Target: density of SrO (rock salt) equal to 5.401 g/cm³ ± 0.020 g/cm³, varying the pressure. Method: PET-MAD-S 1.6, run in UPET 0.3.1. Calculations are available only at the following settings: 0, 2, 4, 6 and 8 GPa.

The first run, at 6 GPa, gives 5.303 g/cm³.

It is known that pressure raises the density. With the present value too low, the next run uses 8 GPa and gives 5.397 g/cm³. The tolerance is met, and no further runs are needed. The search took two runs.